Finding the biaxial strain in the (010) plane for a target minimum direct gap in VReMo2S8 (Imm2)

This search concerns VReMo2S8 (Imm2) and its minimum direct gap. The target is 1.024 eV, with a tolerance of 0.030 eV. The setting to vary is the biaxial strain in the (010) plane, and the runs use r2SCAN+rVV10 in VASP 6.6.1. All structures had already been relaxed with r2SCAN+D3(BJ). This is a different method from the one used for the values. The only settings that can be computed are -2.4, -1.2, 0, +1.2 and +2.4 %.

A first calculation at 0 % yields 1.195 eV. The first value lies above the target. One run cannot tell which way to move. A second run at +2.4 % gives 0.840 eV. By a linear estimate, the target lies at about +1.2 %. We take the nearest available setting, +1.2 %. The result is 1.007 eV. The result lies within the tolerance. The search took three runs in total.